Aim: find the pressure at which AlBPN (P-6m2) has a density of 2.325 g/cm³, within 0.020 g/cm³, using PBE+D3(BJ) in Quantum ESPRESSO 7.5. Runs are possible only at 0, 1, 2 and 4 GPa.

Starting at 0 GPa gives 2.291 g/cm³. Because pressure raises the density, a value that is too low points to 2 GPa as the next setting. It gives 2.453 g/cm³. The target lies between the results at 0 GPa and 2 GPa, so the next run is at 1 GPa, between them: 2.381 g/cm³. No setting meets the target 2.325 g/cm³. The neighbouring settings 0 GPa and 1 GPa bracket it without either result falling within tolerance, and 0 GPa comes closest with 2.291 g/cm³. Linear interpolation between them puts the target near 0.4 GPa.